We look for a crystal with a band gap of 2.98 eV within 0.08 eV among 11 crystals of three elements. Each candidate gets its own HSE06 calculation in VASP. We take the crystal structures from an earlier relaxation with PBE. The candidates and their known mean atomic masses:

| candidate | structure | mean atomic mass (u) |
|---|---|---|
| Be2SeS | P-4m2 | 32.26 |
| Si3Sn2C5 | P3m1 | 38.17 |
| Mg3ZnO4 | Cmmm | 25.29 |
| RbAgSe | I4/mmm | 90.77 |
| SrMnO3 | P6_3/mmc | 38.11 |
| Ba2SeO | P3m1 | 92.41 |
| B2SbAs | P-4m2 | 54.58 |
| AlAgO2 | R-3m | 41.71 |
| Al3Ga2As5 | I-4m2 | 59.50 |
| KMgSb | P4/nmm | 61.72 |
| SiGe3O8 | C2/m | 31.16 |

Among crystals of three elements, a higher mean atomic mass mostly goes with a smaller band gap, according to earlier results. This guides our choice of candidates.

1. KMgSb comes first. Its band gap is 1.92 eV.
2. Since the value is too low, we choose SrMnO3, with a lower mean atomic mass of 38.11 u, and obtain 2.70 eV.
3. A linear estimate from the last two results suggests a mean atomic mass of roughly 29.63 u. The closest remaining candidate is SiGe3O8 (31.16 u), which yields 3.80 eV.
4. The result exceeds the target. Next comes Be2SeS, whose mean atomic mass is higher at 32.26 u, and it yields 3.43 eV.

The results so far and the search rule put the mean atomic mass of the wanted crystal between 32.26 u and 38.11 u. No untried candidate falls in that range, so the search ends without a match. The closest result belongs to SrMnO3, with 2.70 eV.